Which of 11 crystals that contain gallium has an elastic constant C44 of 65 GPa, within 1 GPa? We calculate the elastic constant C44 one candidate at a time with PBEsol in the unnamed code. For each candidate, the formation energy is known from earlier calculations and is listed below.

\begin{tabular}{lrr}
\hline
candidate & structure & formation energy (eV/atom) \\
\hline
Ga6Sb2AsP3 & P3m1 & -0.232 \\
LiMg2GaS4 & I-42m & -1.230 \\
AlGaIn4P6 & P3m1 & -0.271 \\
Ga6SbP5 & P3m1 & -0.305 \\
ZnGaIn3CdO8 & R3m & -1.569 \\
CaZn3Ga & I4mm & -0.296 \\
BaMgGa3 & I-4m2 & -0.423 \\
Lu3GaO6 & R-3 & -3.185 \\
Ga2Au & CdI2 type & -0.132 \\
ScGa2InO6 & P-3m1 & -2.283 \\
AlGaSbP & P3m1 & -0.249 \\
\hline
\end{tabular}

Among crystals that contain gallium, previous calculations indicate that those with a higher formation energy tend to have a lower elastic constant C44. The search uses this trend.

We start with Ga2Au, which gives 45 GPa. To raise the result, the search moves to a lower formation energy with LiMg2GaS4 (−1.230 eV/atom), which gives 30 GPa. LiMg2GaS4 departs from the rule of thumb, as its result lies further from the target. Factors beyond formation energy play a role. To raise the result, the search moves to a lower formation energy with Lu3GaO6 (−3.185 eV/atom), which gives 65 GPa. This crystal meets the target of 65 GPa within the tolerance, so the search stops here.